The question here is at which biaxial strain in the (0001) plane the volume per atom of In3AsP2 (P3m1) reaches 27.066 Å³, within 0.030 Å³. We answer it with SevenNet-l3i5 calculations in SevenNet 0.13.0. The available settings for this search are -1.5, -1, -0.5 and 0 %, so the answer has to be taken from these alone.

Starting at 0 %, we obtain 27.454 Å³.

Because stretching a crystal usually gives it more volume, a result that is too high tells us which side of the range to try next. We therefore choose -0.5 % and obtain 27.263 Å³.

Drawing a straight line through the two most recent points gives roughly -1.02 % for the target. The closest setting we can use is -1 %, and it yields 27.078 Å³.

This is within the tolerance of the target, so the search ends here.